The aim was to find the pressure at which TaWTe3S (P3m1) has a mean nearest-neighbour distance of 2.6660 Å, to within 0.0010 Å, using vdW-DF-C09 calculations in SIESTA 5.4.2. Calculations are available only at 0, 2, 4 and 6 GPa, so the answer is limited to these settings.

The search began at 4 GPa, where the value is 2.6582 Å. So far the result is too low. Because pressure usually brings the atoms closer together, the search continued with 2 GPa and obtained 2.6664 Å. With this the target of 2.6660 Å is met within the tolerance, and the search is complete. Interpolated between the calculated points, the value would be exactly 2.6660 Å at around 2.10 GPa.